## Setting the work function of ReMoS4 (single layer) by varying the biaxial strain in its plane

We search for the biaxial strain in its plane at which the work function of ReMoS4 (single layer) equals 4.350 eV within 0.006 eV, using PBE in VASP. Runs can only be done at 0, +0.8, +1.6 and +2.4 %. Nothing in between is available.

At 0 %, the first calculation yields 4.459 eV. With the first run at an extreme setting giving too high a value, there was only one way to go, and +1.6 % was run next, giving 4.388 eV.

Joining the last two results by a straight line gives about +2.46 % for the target. At +2.4 %, the nearest setting, the result is 4.346 eV. This meets the tolerance, which ends the search after three runs.